## Screening crystals of space group I-42d for a given mean nearest-neighbour distance

The question is which of 11 crystals of space group I-42d reaches a mean nearest-neighbour distance of 2.7247 Å, with a tolerance of 0.0300 Å. PET-OMat-S+D3(BJ) calculations in UPET 0.3.1 test one candidate at a time.

Known for all candidates is the mean atomic mass, listed here:

```
candidate   mean atomic mass (u)
MgCdTe2                     98.0
AlAgS2                      49.7
Hf2InPt2Sb                 164.0
GaAlN2                      31.2
Cd2SeS                      84.0
LiAlO2                      16.5
ZnSiAs2                     60.8
AgGaS2                      60.4
In2GeTe                    107.5
MgPbP2                      73.4
ZnPbP2                      83.6
```

Earlier results for crystals of space group I-42d show that those with a higher mean atomic mass mostly have a larger mean nearest-neighbour distance, and this guides the choice.

Calculated first, Cd2SeS gives a mean nearest-neighbour distance of 2.5699 Å.

That is too low, so a crystal with a higher mean atomic mass comes next: In2GeTe, with 107.5 u. It gives 2.7058 Å.

It is therefore the crystal that was sought, and no further candidates need checking.